The question for this entry: at which biaxial strain in the (001) plane does the volume per atom of Ba2HfSe2S2 (I4/mmm) reach 28.33 Å³, within 0.08 Å³? We answer it with HSE06 calculations in the unnamed plane-wave code. Only -1.2, 0, +1.2 and +2.4 % are available as settings for a run.

A first calculation at 0 % yields 28.83 Å³. Our last value was too high, and since stretching a crystal usually gives it more volume, we know where to look next. The run at -1.2 % gives 28.32 Å³. That is within the tolerance, so the search ends here. By interpolation between the runs, 28.33 Å³ exactly corresponds to about -1.18 %.